Search across 9 crystals of space group Imm2. Target mean nearest-neighbour distance: 2.3586 Å ± 0.0200 Å. Each candidate is run with PET-OMAD-S in UPET 0.3.1. Candidates with their known mean atomic mass:

```
candidate	mean atomic mass (u)
Cd2HgSe2S	102.6
Sn2Pb6SeS7	111.5
Si3Ge4Sn2C	62.4
Au2SnTe3	149.2
Si4SnC	40.5
B3Sb2As	58.5
Si3C2	21.7
Ga3Sb2As	87.9
HfTaN2	96.9
```

Earlier results on crystals of space group Imm2 show a trend: where mean atomic mass is higher, mean nearest-neighbour distance is mostly larger. Candidates are chosen with this in mind.

1. Au2SnTe3 is run first and gives 2.7191 Å.
2. Result too high. Next candidate Cd2HgSe2S, mean atomic mass 102.6 u, lower than before. Result 2.5858 Å.
3. From a linear estimate, the target lies at a mean atomic mass of about 23.2 u. Si3C2 has 21.7 u and yields 1.9378 Å.
4. A straight line through the last two results puts the target at a mean atomic mass of about 74.2 u. Closest remaining: Si3Ge4Sn2C (62.4 u), giving 2.3518 Å.

The result is close enough to 2.3586 Å, so this crystal is the one. Search finished.